The question was at which biaxial strain in the (001) plane the in-plane stress of Na2CaOF2 (P4/mmm) reaches −0.769 GPa, to within 0.100 GPa. I've tried to answer it with PBE calculations in CP2K 2026.2. We can run at -1, -0.5, +0.5 and +1 %, but not at anything in between or beyond those.

A first calculation at −0.5 % came out at −0.470 GPa. Because more stretching needs more tensile stress, a value that is too high tells you which side of the range to search. I therefore went to −1 % and got −0.968 GPa. So the search ends without a match. The target, −0.769 GPa, falls between the results for the neighbouring settings −1 % and −0.5 %, and neither is within the tolerance. The closest result is −0.968 GPa, for −1 %. On a straight line between the two, the target would be met at about −0.80 %.